# A search over crystals that contain lanthanum for a chosen value of bulk modulus

We have 11 crystals that contain lanthanum and want one with a bulk modulus of 39 GPa, allowing 3 GPa. Calculations with PBEsol in the unnamed code are made for one candidate at a time. Below is the formation energy of each candidate, taken from earlier calculations.

```
candidate   structure  formation energy (eV/atom)
La2Pd2Bi       P4/mbm                      -0.894
LaH2F          P6/mmm                      -1.647
La2SiGeO7          Cm                      -2.908
LaGa2Ag3O6       C2/m                      -1.515
LaAl2As2        P-3m1                      -0.575
LaNbSe4          C2/c                      -1.161
LaLuSc2O6          R3                      -3.571
Ba2LaTaO6        C2/m                      -3.170
La2SeNF          C2/m                      -2.442
Ca2LaTaO6        C2/m                      -3.142
La6MgAl        P4/mmm                      -0.110
```

Earlier results for crystals that contain lanthanum show that those with a higher formation energy mostly have a lower bulk modulus. We use this to guide the choice.

1. The search opens with La2Pd2Bi. Its bulk modulus is 81 GPa.
2. Too high, then, and so the next candidate should have a higher formation energy. We take La6MgAl (-0.110 eV/atom) and find 38 GPa.

That is close enough to the target of 39 GPa, so this crystal is our answer.